Using VASP 6.6.1 with r2SCAN, a series of runs for Cs2BrCl (P4/mmm) was made to locate the biaxial strain in the (001) plane that gives a strain normal to the plane of 0.920 % to within 0.200 %. Runs are restricted to -3, -1.5, +1.5 and +3 %.

The first run, at +3 %, gives -1.300 %.

The value obtained so far is too low. Since a crystal that is stretched in a plane usually gets thinner across it, the next run uses -1.5 %, which gives 0.828 %. The result meets the target of 0.920 % within the tolerance, which ends the search.